**What biaxial strain in the (0001) plane brings VMoS4 (P-6m2) to the wanted density**

At which biaxial strain in the (0001) plane does the density of VMoS4 (P-6m2) reach 4.498 g/cm³, within 0.007 g/cm³? Calculations with PBE+D3(BJ) in GPAW answer this. Keep in mind that the crystal can be computed at 0, +0.5, +1 and +1.5 % only.

The first run, at 0 %, gives 4.514 g/cm³.

The value so far is too high. Since stretching a crystal usually lowers its density, the next setting to try is +0.5 %, which gives 4.479 g/cm³. The settings 0 % and +0.5 % are neighbours, and the target of 4.498 g/cm³ lies between their results, but neither result is within the tolerance. The closer of the two is 0 %, with 4.514 g/cm³. A straight line between the two results reaches the target at about +0.23 %.